Calculations with PBE in GPAW 26.7.0 are used to track down the share of Zn replaced by Cu at which the lattice parameter c of Zn4Te2SeS (Amm2) comes to 11.96 Å, allowing a margin of 0.01 Å. Because runs can only be performed at 0, 6.25, 12.5 and 25 %, the question comes down to choosing among these settings.

The search begins at 6.25 %, where the result is 11.78 Å. Too low, then. With just one result there is no telling which way to turn, so the search tries 25 % next and obtains 11.96 Å. That is within the tolerance, so the search ends there, after two runs.